We look among 10 crystals of space group Pm-3m for one whose elastic constant C11 is 112.9 GPa, to within 5.0 GPa. Each candidate is calculated separately with PBEsol in Quantum ESPRESSO.

From earlier calculations, the mean nearest-neighbour distance of each candidate is already known:

```
candidate  mean nearest-neighbour distance (Å)
Sr3SbCl3                                  3.10
Ca3SiN                                    2.57
Sr3PCl3                                   2.98
Si                                        2.51
Zr3HfN4                                   2.27
Sr3AsCl3                                  3.01
Mg3GaC                                    2.37
Ca3AsBr3                                  2.93
Sr3NCl3                                   2.83
Sr3BiP                                    3.08
```

For crystals of space group Pm-3m, earlier results point one way: a larger mean nearest-neighbour distance mostly comes with a lower elastic constant C11. The choice of candidate follows this.

Ca3AsBr3 first. Its elastic constant C11 is 90.5 GPa. Too low, so we go to a smaller mean nearest-neighbour distance: Sr3NCl3 (2.83 Å), which gives 110.3 GPa. That settles it. This crystal is the one looked for.